Which of these 16 crystals of space group Pm has a Debye temperature of 477.45 K, within 10.00 K? We calculate the Debye temperature with PET-MAD-S 1.6 in UPET, one candidate at a time.

From earlier calculations we already know the mean nearest-neighbour distance of every candidate. These values are collected in the following table.

| candidate | mean nearest-neighbour distance (Å) |
|---|---|
| Zr3Hf5Si8 | 2.568 |
| Al5GaSb4As2 | 2.540 |
| Mg4TeSeS2 | 2.512 |
| Y2ScAl2In3N8 | 2.243 |
| ZnCd3TeSeS2 | 2.523 |
| Pd3PtSi2Ge2 | 2.461 |
| Mg6Al3BS12 | 2.233 |
| Si6Ge3Sn7 | 2.532 |
| Sc6AlIn3N10 | 2.210 |
| Al2In2Sb2AsP | 2.560 |
| Ti3TaSi4 | 2.469 |
| ZrHf4TiN4 | 2.241 |
| Ga2In2SbP3 | 2.462 |
| TiNb2MoS8 | 2.390 |
| Bi4SeS3I4 | 2.822 |
| Ge4Te3Se | 2.715 |

Earlier results for crystals of space group Pm show that those with a larger mean nearest-neighbour distance mostly have a lower Debye temperature. We use this to guide the choice.

Our first calculation is for Sc6AlIn3N10, with a result of 702.96 K. Too high. We therefore choose Ga2In2SbP3, with a larger mean nearest-neighbour distance of 2.462 Å, and obtain 292.52 K. Fitting a straight line through the last two points, we aim for a mean nearest-neighbour distance of about 2.348 Å. That leads us to TiNb2MoS8 (2.390 Å), which gives 475.61 K. That is within the tolerance, so this crystal is the one we wanted.